Using rev-vdW-DF2 in VASP, the mean nearest-neighbour distance of 9 crystals that contain germanium is calculated one candidate at a time until one lies within 0.04 Å of 2.48 Å.

The known mean atomic mass of the candidates is as follows.

```
candidate,structure,mean atomic mass (u)
Hf3Ta3Ge2C4,P3m1,106.0
YGe2SbSe5,P3m1,83.4
GePb4C3,P6_3mc,117.2
SrGeS2,Pmc2_1,56.1
SiGeP2Br2,C2,53.7
MgGeO3,R-3,29.0
GeSb2Te2S2,R-3m,90.8
GeH4,Cmcm,15.3
ZrSi4Ge2C3,Imm2,38.5
```

The choice is guided by earlier results for crystals that contain germanium, in which a higher mean atomic mass mostly coincides with a larger mean nearest-neighbour distance.

1. The first candidate is ZrSi4Ge2C3, with a mean nearest-neighbour distance of 2.03 Å.
2. The value is too low, so we turn to SrGeS2, whose mean atomic mass is higher at 56.1 u. Its result is 2.53 Å.
3. A straight line through the last two results puts the target at a mean atomic mass of about 54.3 u. Of the remaining candidates, SiGeP2Br2 comes nearest (53.7 u) and gives 2.23 Å.

For the target of 2.48 Å, the computed values and the search rule place the required mean atomic mass between 53.7 u and 56.1 u. No remaining candidate has mean atomic mass in this range, so the search was stopped after three runs. The nearest value obtained was 2.53 Å, for SrGeS2.